Adjusting thickness of a film with (100) faces to reach a set mean nearest-neighbour distance for YClO (P4/nmm)

At which thickness of a film with (100) faces does the mean nearest-neighbour distance of YClO (P4/nmm) reach 2.4144 Å, within 0.0020 Å? This is answered with r2SCAN calculations in VASP 6.6.1. The accessible settings are limited to 3.9, 5.8, 7.7 and 9.7 Å, and no intermediate values can be run.

The search starts at 3.9 Å, which gives 2.3902 Å.

With the first run at the end of the available range and its result too low, all remaining candidates lie on one side. 5.8 Å is tried next and gives 2.3997 Å.

The last step went the right way but not far enough, so the next run is at 7.7 Å, further on. It gives 2.4149 Å.

This meets the target of 2.4144 Å within the tolerance, and no further runs are needed after three runs.

Below, each run described above appears in the sequence in which it was performed.

| thickness (Å) | mean nearest-neighbour distance (Å) |
|---|---|
| 3.9 | 2.3902 |
| 5.8 | 2.3997 |
| 7.7 | 2.4149 |